# A search of films that contain indium for a given work function

Goal: a work function of 4.115 eV, within 0.070 eV, among 12 films that contain indium. Candidates are run singly with PBEsol in Quantum ESPRESSO.

The mean nearest-neighbour distance of each candidate is known from earlier calculations and is listed below.

```
candidate,crystal structure,film,mean nearest-neighbour distance (Å)
In3As2N(110),–,"13 Å, N at the surface",2.39
LaSc3In2(10-10),–,"9 Å, La at the surface",2.97
InPd3(100),I4/mmm,6.1 Å,2.73
InHg2(100),I4/mmm,3.7 Å,3.13
AlIn2Sb2N(100),I-4m2,8.2 Å,2.40
In2SbP(11-20),R-3m,5.9 Å,2.71
Sc2InN3(100),P2_1/m,11.1 Å,2.15
AlIn4N5(110),C2/m,12.1 Å,2.12
In3NiPd(11-20),P3m1,6.7 Å,2.65
In4Au(110),Ccce,11.1 Å,2.79
BaIn4(100),I4/mmm,4.9 Å,3.11
YScInN3(100),C2/m,4.9 Å,2.25
```

The choice is guided by earlier results for films that contain indium: where the mean nearest-neighbour distance is larger, the work function is mostly smaller.

InPd3(100) is calculated first and gives 4.774 eV. The value is too high. BaIn4(100), whose mean nearest-neighbour distance is larger at 3.11 Å, gives 3.769 eV. The last two results, joined by a straight line, point to a mean nearest-neighbour distance of about 2.98 Å. Next is LaSc3In2(10-10) (2.97 Å): 2.783 eV. LaSc3In2(10-10) shifted the value the wrong way. Mean nearest-neighbour distance does not account for everything here. In4Au(110) follows, chosen for its smaller mean nearest-neighbour distance of 2.79 Å. Result: 4.109 eV. The result lies within the tolerance, so the search stops at this crystal.